I looked for a crystal among 10 films with (100) faces that contain oxygen with an electron affinity of 4.172 eV, within 0.080 eV, calculating the electron affinity for one candidate at a time with LDA in GPAW 26.7.0. All calculations used structures that had previously been relaxed with PBEsol.

Each candidate's band gap was already available from earlier calculations. I list them here.

| candidate | crystal structure | film | band gap (eV) |
|---|---|---|---|
| SnSiO4(100) | Pmn2_1 | 7.4 Å | 0.34 |
| LiGaO2(100) | Pna2_1 | 13.5 Å | 1.93 |
| SnO2(100) | P4_2/mnm | 4.8 Å | 1.74 |
| SiO2(100) | rutile | 8.4 Å | 4.59 |
| GaInO3(100) | C2/m | 19.1 Å | 1.69 |
| AlGaO3(100) | C2/m | 5.9 Å | 3.06 |
| GaNO4(100) | I-4 | 9.1 Å | 3.07 |
| MgZnCdO3(100) | Imm2 | 5.0 Å | 1.10 |
| Hf3Sn2O10(100) | – | 9 Å, Sn at the surface | 0.40 |
| ZnSiO3(100) | C2/m | 11.8 Å | 1.40 |

To choose among the candidates, I relied on earlier results for films with (100) faces that contain oxygen: in these, the electron affinity is mostly smaller where the band gap is larger.

Starting with GaInO3(100), I obtain 5.333 eV.

Because this is too high, I picked GaNO4(100) next, with a larger band gap (3.07 eV). The calculation yields 4.920 eV.

The value is above the target. Moving to a larger band gap, I calculated SiO2(100), whose band gap is 4.59 eV, and found 4.190 eV.

That is within the tolerance of the target, and I stopped the search at this crystal.